Our task is to locate the pressure that brings the mean nearest-neighbour distance of SrAgOF (P4/nmm) to 2.413 Å, within 0.002 Å, by means of WC calculations in SIESTA. The search is restricted to the settings at which runs can be performed, namely 0, 2, 4 and 8 GPa.

The first run, at 0 GPa, gives 2.459 Å. As the value found so far is too high and pressure usually brings the atoms closer together, the search continues with 2 GPa. The result at this setting is 2.447 Å.

A straight line through the last two runs reaches the target at about 7.7 GPa. The nearest available setting is 8 GPa, which gives 2.414 Å. This lies within the tolerance of the target, and the search ends here after three runs.